Search over pressure for a target lattice parameter a in BaSn2PbO6 (Pmm2)

For BaSn2PbO6 (Pmm2), we vary the pressure until the lattice parameter a matches 4.0659 Å within 0.0060 Å. All runs use TPSS in VASP. The available settings are limited to 0, 4, 8 and 16 GPa.

At 4 GPa, the first calculation yields 4.1008 Å.

We know that pressure usually shortens the lattice parameters. As the present value is too high, the search continues with 16 GPa and obtains 4.0145 Å.

A straight line through the last two runs reaches the target at about 8.9 GPa. The nearest available setting is 8 GPa, which gives 4.0688 Å.

The result meets the target of 4.0659 Å within the tolerance, so the search stops after three runs.